**Biaxial strain in the (0001) plane needed for a target effective hole mass of SiC (P6_3mc)**

The question is at which biaxial strain in the (0001) plane the effective hole mass of SiC (P6_3mc) comes to 0.72 mₑ, within 0.01 mₑ. The runs use PBE in GPAW 26.7.0. Runs are possible only at -0.8, 0, +0.8 and +1.6 %.

Start at 0 %. The run gives 0.62 mₑ. The result lies below the target. A second run at +1.6 % is needed to find the direction. It gives 0.50 mₑ. Drawing a straight line through the last two results points to about -1.33 %. The next run is at -0.8 %, the nearest possible. It gives 0.71 mₑ. The target 0.72 mₑ is met within the tolerance. The search ends here.